Which of 9 films with (001) faces has a work function of 3.3 eV, within 0.1 eV? To answer this, we run rev-vdW-DF2 calculations in CP2K 2026.2, one candidate at a time. Each candidate's mean nearest-neighbour distance is known from earlier calculations. The values are as follows.

| candidate | crystal structure | film | mean nearest-neighbour distance (Å) |
|---|---|---|---|
| HfTa2C3(001) | I4/mmm | 6.7 Å | 2.1821 |
| AlMoSi(001) | – | 8 Å, Al at the surface | 2.6013 |
| Hf2TaC3(001) | Immm | 14.5 Å | 2.2210 |
| HfTaNbGe6(001) | – | 14 Å, Hf at the surface | 2.6942 |
| TaNbWGe6(001) | – | 14 Å, W at the surface | 2.6067 |
| MoSiAs(001) | – | 8 Å, As at the surface | 2.6353 |
| Au3Sn8Bi4(001) | – | 10 Å, Bi at the surface | 2.8604 |
| AuSn4(001) | – | 10 Å, Sn at the surface | 2.8309 |
| Zr2N(001) | rutile | 6.6 Å | 2.1519 |

Among films with (001) faces, a larger mean nearest-neighbour distance mostly goes with a larger work function, according to earlier results. This guides which candidate I pick next.

We begin the search with AlMoSi(001). Its work function comes out as 3.6 eV. To bring the result down, we look for a crystal with a smaller mean nearest-neighbour distance. Hf2TaC3(001), at 2.2210 Å, gives 3.6 eV. This is above the target, so we pick a crystal with a smaller mean nearest-neighbour distance next: Zr2N(001), with a mean nearest-neighbour distance of 2.1519 Å. It gives 3.3 eV. That is close enough to 3.3 eV, and the search ends with this crystal.